Task: among 8 crystals of space group C222_1 that contain selenium, find one with a volume per atom of 26.00 Å³ ± 0.40 Å³. Each candidate is calculated separately with r2SCAN in the unnamed code. For all candidates, the mean atomic mass is known in advance:

```
candidate   mean atomic mass (u)
SiSe2                       62.0
Ga2CuPSeS                   57.5
SnSe2                       92.2
NaLiIn2Se4                  71.9
NaLiGa2Se4                  60.7
GeSe2                       76.9
NaLiAl2Se4                  50.0
Se2C                        56.7
```

The mean atomic mass serves as a guide here, since earlier results for crystals of space group C222_1 that contain selenium show that a higher mean atomic mass mostly comes with a larger volume per atom.

The calculation for NaLiIn2Se4, the first candidate, yields 29.68 Å³. Above the target. Next is NaLiGa2Se4, whose mean atomic mass is lower at 60.7 u, with a result of 25.85 Å³. The crystal fits the target 26.00 Å³. The search is finished.